The formation energy of crystals that contain titanium: locating a chosen value

One at a time, 9 crystals that contain titanium are calculated with SevenNet-0 in SevenNet until one shows a formation energy of −0.4439 eV/atom, within 0.1000 eV/atom.

Listed below is the mean nearest-neighbour distance of each candidate, taken from earlier calculations.

```
candidate           mean nearest-neighbour distance (Å)
HfTiO4 (P2_1)                                     1.995
TiNbCu2 (P4mm)                                    2.607
TiCu3 (Cu3Au type)                                2.614
Ti2GeO6 (C2)                                      1.785
Ti3Pb2S2 (R-3m)                                   2.593
TiZnO3 (R-3)                                      1.919
TiCdSO2 (P4/mmm)                                  2.193
TiWN2 (P-3m1)                                     2.158
TiNbO4 (P2_1)                                     1.964
```

Earlier results for crystals that contain titanium show that those with a larger mean nearest-neighbour distance mostly have a higher formation energy, which guides the choice among these candidates.

Calculated first, HfTiO4 gives −3.2613 eV/atom. Too low a result calls for a larger mean nearest-neighbour distance, and TiCu3, with 2.614 Å, gives −0.0497 eV/atom. By a linear estimate from the last two results, the target corresponds to a mean nearest-neighbour distance of about 2.538 Å. The closest remaining candidate, Ti3Pb2S2 at 2.593 Å, gives −0.6659 eV/atom. Next, because the value is too low, comes TiNbCu2, whose mean nearest-neighbour distance of 2.607 Å is larger. Its result is −0.0677 eV/atom. The search ends here without a suitable crystal. Its guiding rule, applied to the results obtained so far, points to a mean nearest-neighbour distance between 2.593 Å and 2.607 Å, yet no remaining candidate lies in this interval. Closest was Ti3Pb2S2, with −0.6659 eV/atom.